Among 11 crystals that contain aluminium, we look for one with a minimum direct gap of 5.595 eV, within 0.200 eV, calculating the minimum direct gap with HSE06@PBE in GPAW for one candidate at a time. The geometries used throughout were relaxed beforehand with PBE, a different method from the one used for the properties. The mean atomic mass of each candidate is already available, as the following table shows.

```
candidate          mean atomic mass (u)
YAl3In4N8 (Cm)                    46.32
Ca2NbAlS6 (R3)                    39.24
NbAlCd2S6 (R3)                    53.71
Al3In2As3P2 (Cm)                  59.73
Al2Ga2PN3 (Fmm2)                  33.30
Al3BiO6 (R3)                      38.59
AlBiO4 (P3_121)                   49.99
Al2GaInN4 (P-42m)                 36.82
NaAlMo2O8 (P2)                    30.82
LuYAl2O6 (P-3m1)                  41.38
ZnAl2O4 (spinel)                  26.19
```

Earlier results for crystals that contain aluminium show that those with a higher mean atomic mass mostly have a smaller minimum direct gap, and we use this to guide the choice among them. Calculating NaAlMo2O8 first, we find a minimum direct gap of 4.204 eV. Being below the target, this calls for a candidate with a lower mean atomic mass. ZnAl2O4, at 26.19 u, gives 5.685 eV. We find 5.685 eV for ZnAl2O4, which is within tolerance, so the search stops after two runs.